Finding a crystal with a target bulk modulus among crystals that contain tantalum

Which of the 12 crystals that contain tantalum has a bulk modulus within 8.0 GPa of 247.2 GPa? I calculated the candidates in turn with PET-OMat-S, using UPET. The formation energy of each candidate is known from earlier calculations and is listed below.

```
candidate   structure  formation energy (eV/atom)
TiTaRu2Si4       P2/m                      −0.492
Ta2WMoN4        P-6m2                      −0.732
TaNb4N5          R-3m                      −0.909
TaNb3N4         P-6m2                      −1.082
Ta6PdPt        P4/mmm                      −0.199
Ta2NbGe6         C222                      −0.269
Ta3NbC4         Pm-3m                      −0.611
TaNbSb2          Imm2                      −0.030
Ta3AlCo8         C2/m                      −0.285
TiTaMo4          Amm2                      −0.108
Ta2Nb4CN2          C2                      −0.769
ScTaPd2Si2        R3m                      −0.562
```

The choice of the next candidate is guided by earlier results for crystals that contain tantalum, in which a higher formation energy mostly coincided with a lower bulk modulus.

The first candidate is TaNb4N5, with a calculated bulk modulus of 274.4 GPa. The value is too high. Moving to a higher formation energy, the next candidate was Ta2Nb4CN2, with −0.769 eV/atom, and it gave 244.3 GPa. This crystal is therefore the one that was sought.